### Finding the pressure at which Si7Ge2Sn7 (P3m1) reaches a given mean nearest-neighbour distance

The task is to find the pressure that brings the mean nearest-neighbour distance of Si7Ge2Sn7 (P3m1) to 2.5473 Å, within 0.0020 Å. Each run is a calculation with GFN1-xTB in tblite. Runs are possible at 0, 1, 2, 3 and 4 GPa, and at no other setting.

The search starts at 1 GPa, which gives 2.5358 Å. So far the result is too low. It is known that pressure usually brings the atoms closer together. The search therefore moves to 0 GPa. The value there is 2.5477 Å. The result is close enough to 2.5473 Å. The search is complete after two runs. By interpolation, the setting for exactly 2.5473 Å is about 0.03 GPa.